To find a crystal among 11 crystals that contain aluminium with a density of 3.7 g/cm³ (within 0.2 g/cm³), candidates were calculated one after another at the PBEsol level using Quantum ESPRESSO. The mean atomic mass of each candidate, which was already known, is listed in the following table.

```
candidate          mean atomic mass (u)
CaAlSiH (P3m1)                    24.04
ScAl2BiO6 (P-3m1)                 40.39
Al2GaInS6 (P-3m1)                 43.09
YAlGaBiO6 (R3)                    49.06
Ti3AlN (Pm-3m)                    36.92
HfNbAlC (P3m1)                    77.60
AlInSe3 (Cc)                      75.74
Al4AsN3 (P-43m)                   28.11
AlIn5Pd3 (P3m1)                  102.26
Al2InSbN4 (Pm)                    43.32
AlBSbN (Pmc2_1)                   43.39
```

In earlier results for crystals that contain aluminium, crystals with a higher mean atomic mass mostly had a higher density as well, which guides the selection here. The first candidate is YAlGaBiO6, with a calculated density of 7.4 g/cm³. With the result above the target, we turned to CaAlSiH, whose mean atomic mass of 24.04 u is lower, and found 2.4 g/cm³. A linear estimate from the last two results places the target near a mean atomic mass of 30.55 u. The closest remaining candidate is Al4AsN3, with 28.11 u. It gives 3.6 g/cm³. As this value agrees with 3.7 g/cm³ within the tolerance, this is the crystal sought, and the search ends here.